Calculations with PBEsol in Quantum ESPRESSO serve to locate the pressure at which Si (diamond) reaches a transverse speed of sound of 5.00 km/s, within 0.01 km/s. Only the settings 0, 2, 4, 6 and 8 GPa were available for the runs.

With the setting at 4 GPa, the first result is 5.08 km/s. This is too high, and one run does not show which way to go, so a second run is made at 2 GPa. It gives 5.12 km/s. According to a straight line through the two latest runs, the target should be met near 8.0 GPa. The nearest setting, 8 GPa, gives 5.00 km/s. This is within the tolerance, and the search ends after three runs.

Below, the runs are collected in the order in which they were performed.

```
pressure (GPa)  transverse speed of sound (km/s)
4                                           5.08
2                                           5.12
8                                           5.00
```